The aim here is to find the biaxial strain in the (001) plane at which the density of Hf3WO8 (Pmmm) reaches 10.983 g/cm³ within 0.020 g/cm³, using PBEsol calculations in VASP. Runs are available at 0, +1, +2 and +3 % and at no other settings, which means the setting in question can only be one of these.

At +2 %, the first value obtained is 11.088 g/cm³.

It is known that stretching a crystal usually lowers its density. With the current value too high, this pointed the search toward +3 %, and the run there gave 10.986 g/cm³.

This lies within the tolerance, so the search ends here after two runs.